Target: a formation energy of -1.4099 eV/atom, within 0.0600 eV/atom. Candidates: 9 crystals that contain scandium. Method: PBEsol in GPAW 26.7.0, one candidate per run. For each candidate, the mean nearest-neighbour distance is known from earlier calculations. The values are as follows.

| candidate | structure | mean nearest-neighbour distance (Å) |
|---|---|---|
| YSc3In2P5N | C2/m | 2.48 |
| ScCuTeO | Pmm2 | 2.18 |
| ScTaFe | Fmmm | 2.59 |
| K4ScTaCl12 | R-3m | 2.57 |
| ScIn2N3 | P-3m1 | 2.28 |
| ScNbPb4 | I422 | 2.99 |
| LiSc2Ir | Heusler | 2.80 |
| BaScSiH | P-6m2 | 2.50 |
| ScZrVMn | Pmmm | 2.77 |

Earlier results for crystals that contain scandium show that a larger mean nearest-neighbour distance mostly goes with a higher formation energy. This guides the choice.

For ScIn2N3, the first candidate, the formation energy is -0.5705 eV/atom. This is too high, so a crystal with a smaller mean nearest-neighbour distance is next: ScCuTeO, with 2.18 Å. It gives -1.4129 eV/atom. This crystal matches the target of -1.4099 eV/atom. No further candidates are needed.